# Target film height of HfPbPN (single layer): scan over biaxial strain in its plane

The film height of HfPbPN (single layer) was to be brought to 4.550 Å, within 0.020 Å, by choice of the biaxial strain in its plane. The runs used MACE-MPA-0 in MACE 0.3.16. No runs were possible between or beyond the listed settings, which were -3, -1.5, 0, +1.5 and +3 %.

The search began at +1.5 %, which gave 4.327 Å. The result fell short of the target, but a single run gave no direction. A second run at 0 % gave 4.426 Å. The last two runs, joined by a straight line, met the target near -1.9 %. The next run used -1.5 %, as near as was available, and gave 4.539 Å. The result fell within the tolerance, and no further runs were needed.